Finding a crystal with a specified minimum direct gap among crystals of four elements

This search looks for a minimum direct gap of 2.09 eV, within 0.20 eV, among 10 crystals of four elements. Each candidate is calculated in turn with HSE03 in the unnamed code. All structures had been relaxed with PBE before these calculations.

The table below lists the known mean atomic mass of each candidate.

| candidate | structure | mean atomic mass (u) |
|---|---|---|
| AlIn2AsP2 | P3m1 | 66 |
| SrCaGe2O6 | P4/mmm | 37 |
| LiNb2HO6 | R3 | 29 |
| LiGe2BiO6 | P4/mmm | 46 |
| K2TaSbO6 | P4/mmm | 48 |
| Sc2AlGaO6 | R3 | 28 |
| Sc2P3H3O9 | P6_3/m | 19 |
| YScTa2O8 | C2 | 52 |
| MgCd2SnO4 | P4mm | 54 |
| LiTi2BiO6 | P4/mmm | 41 |

In earlier results for crystals of four elements, a higher mean atomic mass usually accompanies a smaller minimum direct gap. Candidates are chosen with this in mind.

1. We compute Sc2AlGaO6 first and obtain 5.98 eV.
2. Since the value is above the target, we try MgCd2SnO4, with a higher mean atomic mass of 54 u. This gives 1.49 eV.
3. The last two results define a straight line. It meets the target at a mean atomic mass of roughly 51 u. We take YScTa2O8 (52 u), the nearest candidate left, and obtain 5.32 eV.

The search ends without a match. The results so far and the search rule place the wanted crystal at a mean atomic mass between 52 u and 54 u. No untried candidate has a mean atomic mass in that range. The closest result was that of MgCd2SnO4, at 1.49 eV.